Setting the volume per atom of Cu3TeS3Cl (R3m) by means of the share of Cu replaced by Ag

At what share of Cu replaced by Ag does the volume per atom of Cu3TeS3Cl (R3m) come to 21.3 Å³, within 0.2 Å³? Calculations with AM05 in SIESTA provide the answer. I could run the calculations only at the following settings: 0, 33.3, 66.7 and 100 %.

At 66.7 %, the first calculation yielded 22.9 Å³.

The result lay above the target, and with only one run the direction was unclear. A run at 100 % gave 24.8 Å³.

A straight line through the last two runs reaches the target at about 39 %. The nearest available setting is 33.3 %, and it gave 21.2 Å³.

The result meets the target of 21.3 Å³ within the tolerance, which ended the search after three runs.